Question: at which strain along [1-100] under uniaxial stress does the density of CrFeB4 (P-6m2) reach 5.38 g/cm³, within 0.01 g/cm³? Calculations with PET-OMat-S in UPET are used to answer it. Only the following settings can be checked: -2, -1, 0, +1 and +2 %.

First, at 0 %: 5.32 g/cm³. Current result: too low. It is known that stretching a crystal usually lowers its density. That points to −1 %, which gives 5.35 g/cm³. From the last two points, a linear estimate places the target at about −2.0 %. The run at −2 %, the closest setting, returns 5.38 g/cm³. This lies within tolerance of the target of 5.38 g/cm³, and the search ends after three runs.